### Finding the biaxial strain in the (100) plane that gives Gd2MgGe2 (P4/mbm) its target volume per atom

The question for Gd2MgGe2 (P4/mbm) is at which biaxial strain in the (100) plane its volume per atom reaches 22.51 Å³, within 0.02 Å³. We are answering it with PBEsol calculations in VASP. Runs are only possible at -0.5, 0, +0.5 and +1 %.

At 0 %, the starting point, the result is 22.22 Å³. So far the result is too low. Since stretching a crystal usually gives it more volume, we moved to +0.5 % next, and that gave 22.36 Å³. Drawing a straight line through the last two results puts the target near +1.04 %. We ran the closest available setting, +1 %, and got 22.50 Å³. This is close enough to the target of 22.51 Å³, and we stop after three runs.

All runs from this round are collected below, oldest first.

```
strain (%)  volume per atom (Å³)
0                          22.22
0.5                        22.36
1                          22.50
```